The question here is which of 11 crystals that contain bismuth has a density of 9.00 g/cm³, within 0.20 g/cm³. We calculate the density one candidate at a time with PBE in VASP. To guide the choice we have the mean atomic mass for all candidates, as listed here.

```
candidate         structure  mean atomic mass (u)
CuBiH3     cubic perovskite                    55
BiC               CsCl type                   110
Dy2BiP3               P-6m2                   104
BeBi2                P6/mmm                   142
Bi2S3               P-42_1m                   103
BiCl4F                F-43m                    62
BiN                    Amm2                   111
ReBi2                 Pn-3m                   201
BeBi              CsCl type                   109
BiS                  P6/mmm                   121
Sc2GaBiO2             P-3m1                    67
```

To choose the next candidate, we lean on earlier results for crystals that contain bismuth, which show that those with a higher mean atomic mass mostly have a higher density. The first candidate is Bi2S3, which gives 6.61 g/cm³. With the value below the target, BiS is tried next for its higher mean atomic mass of 121 u. The result is 7.26 g/cm³. This is below the target. The next crystal is BeBi2, whose mean atomic mass of 142 u is higher. It gives 8.56 g/cm³. As the result falls short of the target, ReBi2, with a higher mean atomic mass of 201 u, is calculated next and gives 9.46 g/cm³. One thing to write down before we move on: this search finished without a hit. The rule we searched by and the numbers so far both point to a mean atomic mass between 142 u and 201 u, yet none of the candidates left untried has one in that range. Of everything we ran, BeBi2 came closest, at 8.56 g/cm³.